At which biaxial strain in the (001) plane does W5Si6Ge4 (Cm) attain an in-plane stress of −11.777 GPa (tolerance 1.000 GPa)? This is addressed with PBEsol calculations performed in the unnamed plane-wave code. Calculations are available only at the following settings: -2, -1, +1 and +2 %.

At +1 %, the initial calculation yields 4.818 GPa.

The result so far is too high. Given that more stretching needs more tensile stress, −2 % is chosen next and yields −11.285 GPa.

As this is within tolerance of the target value, no further runs are needed.